### What share of Nb replaced by Ta gives HfNb3O8 (Pmmm) the lattice parameter a we want?

The question here is which share of Nb replaced by Ta brings the lattice parameter a of HfNb3O8 (Pmmm) to 3.0550 Å, within 0.0008 Å. We answer it with SevenNet-0 calculations in SevenNet. The choice is limited to the settings that can actually be calculated, namely 0, 33.3, 66.7 and 100 %.

To begin with, a run at 33.3 % gives 3.0570 Å. It is too high so far, but one run alone cannot tell us which way to move. A second run at 100 % gives 3.0073 Å. The results at 33.3 % and 100 % fall on either side of the target, so we try 66.7 %, between the two. It gives 3.0551 Å. This is close enough to the target of 3.0550 Å, and the search stops.